### Selecting among films that contain caesium by their ionisation energy

We searched 11 films that contain caesium for an ionisation energy of 3.2 eV (within 0.2 eV). The ionisation energy of each candidate was computed in turn with r2SCAN in the unnamed code.

Each candidate's band gap is already available from earlier calculations, and we list these values here.

```
candidate        crystal structure    film  band gap (eV)
Cs4CdAsP(11-20)                R3m  15.5 Å          0.704
Cs2SnCl6(111)                Fm-3m   6.2 Å          3.515
CsAg3S2(100)                  C2/m  14.6 Å          0.823
CsCrS2(11-20)                 R-3m   7.3 Å          0.597
Cs2TeCl6(111)                Fm-3m  12.1 Å          2.973
Cs4TlCl5(110)                   I4   7.6 Å          4.484
Cs2CuAuO2(010)                C2/m   5.8 Å          1.184
Cs2YAgF6(110)                Fm-3m  13.3 Å          3.151
CsCSN(100)                    Pnma   4.1 Å          4.944
CsRbO2(100)                   Imm2  10.5 Å          1.396
CsCN(010)                     Amm2  17.2 Å          4.775
```

Earlier work on films that contain caesium shows that their band gap and ionisation energy mostly rise together: a larger band gap tends to mean a higher ionisation energy. This informs our choice.

First in line is CsCSN(100). Its ionisation energy is 6.1 eV. Being above the target, this calls for a candidate with a smaller band gap. Cs2TeCl6(111), at 2.973 eV, gives 6.2 eV. Contrary to the rule of thumb, Cs2TeCl6(111) takes us further from the target. The band gap evidently does not decide everything, and the search goes on. Since the value is too high, the next candidate should have a smaller band gap. We chose CsCrS2(11-20), with 0.597 eV, and found 3.1 eV. That result lies within the tolerance, which makes this crystal the one sought. The search took three runs in total.